The task was to set the pressure so that MgSc2GeO6 (P2_1/c) had a mean nearest-neighbour distance of 1.915 Å, within 0.002 Å. Calculations with r2SCAN in the unnamed plane-wave code answered it. The available settings were 0, 5, 10 and 15 GPa. No others could be used.

A first run at 0 GPa came out at 1.937 Å. Pressure usually brings the atoms closer together. The value so far was too high, so this fixed the side to search. We ran 5 GPa and obtained 1.925 Å. Fitting a straight line to the last two points gave about 9.2 GPa. At 10 GPa, the nearest available setting, the value was 1.914 Å. This lay within the tolerance of the target, so we stopped.

The runs were as follows, in order.

| pressure (GPa) | mean nearest-neighbour distance (Å) |
|---|---|
| 0 | 1.937 |
| 5 | 1.925 |
| 10 | 1.914 |